Among 14 crystals that contain arsenic, we look for a band gap of 1.72 eV within 0.06 eV, running GLLB-SC calculations in GPAW for one candidate at a time. All structures have already been relaxed with HSE06, and we use them as they are.

Below, we list the mean atomic mass of each candidate, available before the search.

| candidate | mean atomic mass (u) |
|---|---|
| B4AsP3 (I-42m) | 26.4 |
| ZnCdSi2As4 (I-4) | 66.7 |
| ZnSiAsP (I2_12_12_1) | 49.8 |
| Mg2SiSnAs4 (I-4) | 61.9 |
| SrCa2AsN (P4/mmm) | 51.3 |
| MgSiAs2 (I-42d) | 50.6 |
| ZnSnAsP (I2_12_12_1) | 72.5 |
| B2SbAs (P3m1) | 54.6 |
| CdSiSbAs (I2_12_12_1) | 84.3 |
| GaBAsP (R3m) | 46.6 |
| Cd2Si2SbAs3 (C2) | 78.4 |
| GaInAsP (Pmm2) | 72.6 |
| KMg4As2P (P4/mmm) | 39.6 |
| ZnSiAsP (P-4) | 49.8 |

The choice follows a trend from earlier results for crystals that contain arsenic: where the mean atomic mass is higher, the band gap is mostly smaller. We start with ZnSnAsP, which gives 0.87 eV. We are below the target and move to a lower mean atomic mass: SrCa2AsN, at 51.3 u, yields 1.75 eV. With this result the crystal matches 1.72 eV, and the search stops after two runs.